## Matching a wanted volume per atom among crystals of four elements

The search covers 11 crystals of four elements, looking for one with a volume per atom of 16.981 Å³, within 0.800 Å³. Each candidate is calculated separately with r2SCAN in VASP 6.6.1.

We already have the mean atomic mass of each crystal, as listed here.

```
candidate   structure  mean atomic mass (u)
Ba3CaPd2O6         C2                    63
Sc3Al2InN6         P1                    32
GaIn4Sb4P          Cm                   105
CaTi2SnO6        P4mm                    35
AlGaInAs3        P3m1                    73
Zr2HfSiN4        Pmm2                    56
Cs2Pb2IBr5     I4/mmm                   121
Al6SbAs2P3         Cm                    44
NaLaTi2O6       I-42m                    35
InCu2Au2Bi       I4mm                   141
Ta3NbN4O4          Cm                    63
```

Within crystals of four elements, earlier results link a higher mean atomic mass to a larger volume per atom in most cases. That link steers the choice. We begin with GaIn4Sb4P. Its volume per atom comes out as 31.840 Å³. That is too high, so the next candidate should have a lower mean atomic mass: Zr2HfSiN4, at 56 u. It gives 11.034 Å³. If the last two results are joined by a straight line, the target falls at a mean atomic mass of roughly 70 u. Of the remaining crystals, AlGaInAs3 (73 u) is nearest, and it yields 24.648 Å³. The result lies above the target. We move to a crystal with a lower mean atomic mass, Ba3CaPd2O6 (63 u), and get 16.500 Å³. The value lies within the tolerance, which makes this crystal the answer to the search.